Which of 15 crystals that contain cadmium has a density of 5.34 g/cm³, within 0.10 g/cm³? This is answered by calculating the density of one candidate at a time, with MS1 in VASP. For every candidate, the mean atomic mass is already known. It is given in the following table.

| candidate | structure | mean atomic mass (u) |
|---|---|---|
| ZnCd3S4 | I-42m | 66.4 |
| CdSiAs2 | I-42d | 72.6 |
| BeCd3S4 | I-42m | 59.3 |
| CdPd | CsCl type | 109.4 |
| CdAu2SiTe4 | I-42m | 130.6 |
| CdSiP2 | I-42d | 50.6 |
| CdCu2SiTe4 | I-42m | 97.2 |
| MgCdS2 | P3m1 | 50.2 |
| Zn2Be3CdTe3Se3 | P31m | 74.2 |
| TiCdN2 | I-42d | 47.1 |
| CdSnP2 | I-42d | 73.3 |
| Cd2SnPbP4 | I-4 | 84.3 |
| Li2CdSiTe4 | I-42m | 83.1 |
| Cd2SiGeP4 | I-4 | 56.2 |
| BeCdTeSe | P3m1 | 82.0 |

Earlier results for crystals that contain cadmium show that those with a higher mean atomic mass mostly have a higher density. This guides the choice of candidates. First, BeCd3S4 is calculated. Its density is 4.42 g/cm³. The last result is too low, so a crystal with a higher mean atomic mass is next: CdSiAs2, whose mean atomic mass is 72.6 u. It gives 5.01 g/cm³. A linear estimate from the last two results places the target near a mean atomic mass of 80.0 u. The closest remaining candidate is BeCdTeSe, at 82.0 u. It gives 5.32 g/cm³. The search stops here, since this crystal is the one that was looked for.